The task was to find which of 12 crystals that contain copper has a mean nearest-neighbour distance of 2.643 Å, within 0.030 Å. The mean nearest-neighbour distance was calculated for one candidate at a time with GAM in VASP 6.6.1.

The candidates and their known mean atomic mass were as follows.

| candidate | mean atomic mass (u) |
|---|---|
| CuRuMo2 (Cmmm) | 89.1 |
| BeCuS2 (P-4m2) | 34.2 |
| Ta2CuRu (Cmmm) | 131.6 |
| YCuO2 (R-3m) | 46.1 |
| In2CuAgS4 (I-4) | 66.2 |
| TiCu (P4/nmm) | 55.7 |
| AlCuPt2 (I4/mmm) | 120.2 |
| AlCuRu2 (Heusler) | 73.2 |
| Sr2NiCuP2 (P-6m2) | 59.9 |
| AlCuS2 (P6_3/mmc) | 38.7 |
| CaCuSb (P6_3/mmc) | 75.1 |
| CuPN2 (I-42d) | 30.6 |

Among crystals that contain copper, earlier data showed mean atomic mass and mean nearest-neighbour distance mostly rising together: a higher mean atomic mass usually meant a larger mean nearest-neighbour distance. Candidates were picked accordingly.

1. The first candidate was YCuO2, with a mean nearest-neighbour distance of 1.979 Å.
2. Too low. The next candidate, AlCuPt2, had a higher mean atomic mass (120.2 u) and gave 2.658 Å.

The requirement was met, and no further crystals were examined.